Which of the silver-doped crystals that contain magnesium has the change in volume per atom I need

Among 11 silver-doped crystals that contain magnesium, I wanted one with a change in volume per atom of -1.5 %, to within 0.1 %. The change in volume per atom was calculated with PBEsol in VASP for one candidate at a time.

From earlier calculations I have the distance to the site's neighbours for every candidate:

```
candidate  crystal structure                                                              defect  mean distance to neighbours (Å)
MgGePb2N4                I-4                                          Ag-doped, cell of 32 atoms                            2.237
Mg                       hcp                                          Ag-doped, cell of 36 atoms                            3.092
Mg3ZnS4                Pm-3m                                          Ag-doped, cell of 32 atoms                            2.666
Mg2Si           antifluorite                                          Ag-doped, cell of 48 atoms                            2.747
BaMg2P2                P-3m1                                          Ag-doped, cell of 30 atoms                            2.639
MgZnO2                  P3m1  Ag-doped, +3% biaxial strain in the (0001) plane, cell of 36 atoms                            2.198
MgNi4O8                 R-3m                                          Ag-doped, cell of 26 atoms                            2.133
MgZn2O3                 P31m                                          Ag-doped, cell of 36 atoms                            2.201
MgNi               CsCl type                                          Ag-doped, cell of 32 atoms                            2.692
KMgF3       cubic perovskite                                          Ag-doped, cell of 35 atoms                            2.795
MgZnSi2O6                 R3                                          Ag-doped, cell of 40 atoms                            2.119
```

Earlier results for silver-doped crystals that contain magnesium show that those with a larger distance to the site's neighbours mostly have a smaller change in volume per atom. I used this to guide the choice.

The first candidate is Ag-doped MgNi, and its change in volume per atom comes out as 2.0 %. To bring the value down I chose Ag-doped KMgF3, with a larger distance to the site's neighbours (2.795 Å). It gives -0.9 %. Too high. I moved to Ag-doped Mg, whose distance to the site's neighbours is larger at 3.092 Å, and got -1.6 %. That matches the target of -1.5 % within the tolerance, so this crystal is the one, found after three runs.